The search runs over 13 films with (110) faces. The target electron affinity is 1.051 eV, within 0.090 eV. One candidate at a time gets a PBE calculation in Quantum ESPRESSO. Here is the band gap of each candidate. We know these from earlier calculations.

| candidate | crystal structure | film | band gap (eV) |
|---|---|---|---|
| CdTe(110) | zinc blende | 9.4 Å | 1.4 |
| MgTe(110) | zinc blende | 20.7 Å | 2.4 |
| Sn4PbTe5(110) | I4/mmm | 12.9 Å | 0.6 |
| LiGaO2(110) | P4/mmm | 8.5 Å | 0.8 |
| CdO(110) | zinc blende | 14.6 Å | 0.4 |
| Na2HgO2(110) | I4/mmm | 7.4 Å | 2.0 |
| CuCl(110) | zinc blende | 5.7 Å | 1.5 |
| Cd7Te2S5(110) | – | 15 Å, Te at the surface | 0.7 |
| LiBO2(110) | I-42d | 4.5 Å | 5.1 |
| SiGe(110) | zinc blende | 17.8 Å, H-capped | 0.9 |
| Sc3In2N5(110) | I4/mmm | 4.6 Å | 0.5 |
| GaCuS2(110) | I-42d | 9.5 Å | 1.2 |
| GaAs(110) | – | 10 Å, As at the surface | 0.9 |

Among films with (110) faces, earlier results link the two properties. A larger band gap mostly comes with a smaller electron affinity. That guides the next choice. The first candidate is GaAs(110). Its electron affinity comes out at 4.069 eV. Too high. We move to MgTe(110), whose band gap is larger at 2.4 eV. That gives 3.378 eV. That is too high. So we want a crystal whose band gap is larger. We take LiBO2(110), with a band gap of 5.1 eV. It gives 1.102 eV. This meets 1.051 eV within the tolerance. So the search has found its crystal.